### Selecting one of the crystals of space group I-4m2 by its band gap

This section searches 12 crystals of space group I-4m2 for a band gap of 1.54 eV, with a tolerance of 0.09 eV. The band gap is calculated for each candidate in turn, with PBE in GPAW 26.7.0. All structures used here had previously been relaxed with PBEsol. The mean atomic mass of each candidate is already known and is listed below:

```
candidate   mean atomic mass (u)
AlIn2AsP2                     66
ZrSi2Ge3                      61
Ga3AsP2                       58
Al2GaSb3                      81
BaLiGaP2                      55
SrNiAgP2                      63
Al2InSbAs2                    73
CaCoNiBi2                    115
TiSiO4                        23
In3AsP2                       80
Al3AsP2                       36
ZrTiO4                        34
```

The choice is guided by a trend seen in earlier results for crystals of space group I-4m2: those with a higher mean atomic mass mostly show a smaller band gap.

The search starts with Al2GaSb3, whose band gap comes out as 0.77 eV. That is too low, so a crystal with a lower mean atomic mass comes next: Ga3AsP2, whose mean atomic mass is 58 u. It gives 1.41 eV. On a straight line through the two latest results, the target corresponds to a mean atomic mass near 53 u. Next is BaLiGaP2, the closest of those left at 55 u. It gives 0.45 eV. This step, to BaLiGaP2, went against the rule of thumb and away from the target. The mean atomic mass is therefore not everything, and the search continues. Since the value is too low, the search turns to a lower mean atomic mass, choosing TiSiO4 (23 u). It gives 2.16 eV. To bring the value down, a crystal with a higher mean atomic mass is chosen: Al3AsP2, at 36 u. It gives 1.48 eV. This is the crystal the search was looking for, found after five runs.